The goal is an electron affinity of 3.905 eV for BiSbI6 (single layer), with a tolerance of 0.008 eV. We vary the biaxial strain in its plane and calculate each case with PBEsol in GPAW. The choice is restricted. Runs are possible at -0.8, 0, +0.8 and +1.6 %, and not at values in between.

Our first run is at +1.6 %. It yields 3.998 eV. The first setting tried was the outermost one available. The value it produced was too high. Only one direction is left open. The next run uses +0.8 % and returns 3.962 eV. The last two runs define a straight line. It meets the target at about -0.47 %, so we take the nearest setting, -0.8 %. The result is 3.887 eV. The runs at -0.8 % and +0.8 % bracket the target. A run at 0 %, which lies between them, gives 3.926 eV. We have now tried -0.8 % and 0 %, which sit next to each other among the settings. Their results lie on either side of 3.905 eV, but neither is close enough. The best we can report is -0.8 %, with 3.887 eV. A straight line between the two points meets the target at roughly -0.43 %.